Our goal is a crystal with an elastic constant C33 of 275 GPa, within 4 GPa, among 14 crystals of space group P4/mmm. With MEAM in LAMMPS, we calculate one candidate at a time until we find one. From earlier calculations we know the volume per atom of each candidate, and these values are collected in the table that follows.

\begin{tabular}{lr}
\hline
candidate & volume per atom (Å³) \\
\hline
FeCo2Ni & 11.22 \\
Fe2CoNi & 11.56 \\
FeCoNi6 & 11.11 \\
Fe4Co3Ni & 11.63 \\
FeCo6Ni7 & 11.19 \\
Co5Pd & 11.73 \\
MnFe6Co & 11.73 \\
Al3Co & 14.09 \\
MnCoNi6 & 11.14 \\
Fe7Co4Ni3 & 11.58 \\
Mn2FeNi9 & 11.27 \\
Mn3Fe2Ni5 & 11.68 \\
Mn4FeCo3 & 11.52 \\
MnFeCo2 & 11.48 \\
\hline
\end{tabular}

Among crystals of space group P4/mmm, earlier results show that the elastic constant C33 is mostly lower when the volume per atom is larger, which gives us a sensible order in which to test the candidates.

Our first choice is MnCoNi6. Its elastic constant C33 is 255 GPa.

The result lies below the target. Following the rule of thumb, we pick a crystal whose volume per atom is smaller, namely FeCoNi6 (11.11 Å³), and obtain 276 GPa.

That makes this crystal the one sought, and no further candidates need to be checked.